**Search over biaxial strain in the (001) plane for a set density in NdRh3C (Pm-3m)**

For NdRh3C (Pm-3m), the biaxial strain in the (001) plane is varied until the density comes within 0.010 g/cm³ of 10.223 g/cm³. All runs use r2SCAN in VASP 6.6.1. No setting other than -1.5, -0.75, 0, +0.75 and +1.5 % is open for a run.

The first calculation is done at 0 %. It gives 10.378 g/cm³. The value so far is too high. It is known that stretching a crystal usually lowers its density. The next setting is therefore +1.5 %. It gives 10.228 g/cm³. This lies close enough to the target of 10.223 g/cm³. The search stops after two runs.